### Searching crystals that contain aluminium for a target minimum direct gap

Goal of this workflow: among 10 crystals that contain aluminium, find one whose minimum direct gap is within 0.1 eV of 4.0 eV. The candidates are calculated one at a time in Elk 10.4.9 at the LDA level. Before these calculations, the crystal structures had been relaxed with PBE. To guide the choice, here is the known mean atomic mass of each candidate.

| candidate | structure | mean atomic mass (u) |
|---|---|---|
| AlGaInP3 | Cm | 50.74 |
| GaAlP2 | P3m1 | 39.66 |
| NaAlO2 | R-3m | 20.49 |
| Al2AsP | P3m1 | 39.96 |
| AlGa5P6 | P3m1 | 46.79 |
| AlF3 | R-3c | 20.99 |
| YScAl2O6 | P-3m1 | 28.38 |
| ScAlN2 | R-3m | 24.99 |
| Al3SbAs2 | P3m1 | 58.76 |
| ScAlInN3 | P3m1 | 38.13 |

Among crystals that contain aluminium, a higher mean atomic mass has mostly gone with a smaller minimum direct gap in earlier results, and the search uses this to choose candidates.

We start with GaAlP2, which gives 1.5 eV.

The result is below the target. Next is AlF3, whose mean atomic mass is lower at 20.99 u, and it comes out at 7.2 eV.

Drawing a straight line through the two latest results, we expect the target near a mean atomic mass of 31.47 u. The closest remaining candidate is YScAl2O6 (28.38 u), which gives 4.0 eV.

That matches 4.0 eV within the tolerance, so this crystal is the one, found after three runs.